For RbBr (rock salt), the aim is a mean nearest-neighbour distance of 3.3321 Å, within 0.0100 Å, and the pressure needed for it is sought through calculations with revTPSS in VASP 6.6.1. Runs could be performed at 0, 1, 2, 3 and 4 GPa and at no other settings.

The search begins at 1 GPa, which gives 3.4198 Å. Here the value was too high, and pressure usually brings the atoms closer together. The next setting chosen on that basis was 3 GPa, giving 3.3117 Å. Since the results at 1 GPa and 3 GPa bracket the target, 2 GPa, which lies between them, comes next and gives 3.3595 Å. Between 2 GPa and 3 GPa, which are neighbours among the available settings, the target of 3.3321 Å is crossed, yet both results miss the tolerance. Of these, 3 GPa comes closest at 3.3117 Å. Linear interpolation places the target near 2.6 GPa.

Listed below, in order of execution, are all the runs discussed so far.

```
pressure (GPa)	mean nearest-neighbour distance (Å)
1	3.4198
3	3.3117
2	3.3595
```